# Selecting among crystals of space group P3m1 that contain sulfur by band gap

This search covered 12 crystals of space group P3m1 that contain sulfur and sought a band gap of 2.10 eV, within 0.08 eV. Each candidate was calculated individually with PBEsol+U using VASP.

The following table lists the candidates together with their volume per atom, taken from earlier calculations.

```
candidate,volume per atom (Å³)
ZnCd3Se2S2,24.863
Pb2SeS,33.114
Mg3Zn3SeS5,21.135
MgZn5S6,19.002
MgPbS2,27.744
MgCd3Se2S2,26.014
Cd3SnSe2S2,28.245
Zn5HgS6,19.404
Mg2SeS,24.284
Hg2SeS,27.250
Zn5PbS6,20.295
Zn5CdS6,19.330
```

Previous results on crystals of space group P3m1 that contain sulfur showed the volume per atom and the band gap mostly moving in opposite directions, those with a larger volume per atom having a smaller band gap. This guided the search.

The calculation for Hg2SeS, the first candidate, yielded 0.00 eV. This result was too low, so a crystal with a smaller volume per atom was taken next: MgZn5S6, with 19.002 Å³, gave 2.77 eV. Drawing a straight line through the last two results gave an estimated volume per atom of about 20.997 Å³. The closest remaining candidate was Mg3Zn3SeS5, with 21.135 Å³, which gave 2.08 eV. This crystal was therefore identified as the one sought, and the search ended after three runs.